### Which of the crystals that contain gallium has the wanted minimum direct gap

Which of 9 crystals that contain gallium has a minimum direct gap of 1.212 eV, within 0.040 eV? We calculate the minimum direct gap one candidate at a time with LDA (VWN) in FLEUR MaX-R8.1. A relaxation with PBE+D3(BJ) provides the crystal structures used here.

The table below lists the known mean atomic mass of each candidate.

| candidate | mean atomic mass (u) |
|---|---|
| GaBP2 (R3m) | 35.62 |
| GaInSe2 (P6_3mc) | 85.62 |
| Ga2SeS (P-6m2) | 62.62 |
| Ga4TeSeS2 (P3m1) | 68.70 |
| GaSe (R3m) | 74.35 |
| Ga2SeS (P-3m1) | 62.62 |
| Ga4Te3S (P3m1) | 86.72 |
| GaInSeS (P-6m2) | 73.89 |
| GaS (P-6m2) | 50.89 |

For crystals that contain gallium, earlier results link a higher mean atomic mass mostly to a smaller minimum direct gap. We pick candidates with this in mind.

1. A first calculation for Ga4TeSeS2 yields 0.200 eV.
2. We need a lower mean atomic mass and take GaBP2, with 35.62 u. It returns 1.204 eV.

That matches the target 1.212 eV within the tolerance, and the search stops at this crystal after two runs.